### Screening films that contain potassium by ionisation energy

This search runs through 12 films that contain potassium, one calculation at a time, until one has an ionisation energy of 5.884 eV, within 0.200 eV. All calculations use PBE in Quantum ESPRESSO.

Earlier calculations already provide the band gap of each candidate, as listed below.

| candidate | crystal structure | film | band gap (eV) |
|---|---|---|---|
| CsKO(11-20) | – | 8 Å, K at the surface | 0.44 |
| K6Au6Ge3Se8S4(010) | – | 10 Å, S at the surface | 1.53 |
| Rb2KCrF6(110) | Fm-3m | 12.7 Å | 1.96 |
| K2O(0001) | P-3 | 18.1 Å | 0.58 |
| KAlClF3(100) | – | 7 Å, Cl at the surface | 5.11 |
| KNaGeF6(110) | F-43m | 11.7 Å | 5.26 |
| KCl(110) | rock salt | 20.3 Å | 4.37 |
| K3BrCl2(001) | Immm | 13.8 Å | 4.19 |
| RbKLa2Te4(010) | C2/m | 4.7 Å | 2.36 |
| KYF4(11-20) | R-3m | 10.1 Å | 6.33 |
| KBr(001) | rock salt | 6.7 Å | 4.38 |
| KBiS2(11-20) | R-3m | 4.2 Å | 2.35 |

Earlier results for films that contain potassium show that those with a larger band gap mostly have a higher ionisation energy as well. This trend guides the choice among the candidates.

Starting with RbKLa2Te4(010), we find an ionisation energy of 4.942 eV.

To bring the value up toward the target, we take K3BrCl2(001), with a larger band gap of 4.19 eV. Its result is 5.641 eV.

A straight line through the last two results puts the target at a band gap of about 4.83 eV. Of the candidates left, KAlClF3(100) comes nearest (5.11 eV), and it gives 7.789 eV.

Joining the last two results with a straight line points to a band gap near 4.29 eV. The closest remaining candidate is KCl(110), at 4.37 eV, which yields 5.799 eV.

That result lies within the tolerance, which makes this crystal the one being sought. The search ends after four runs.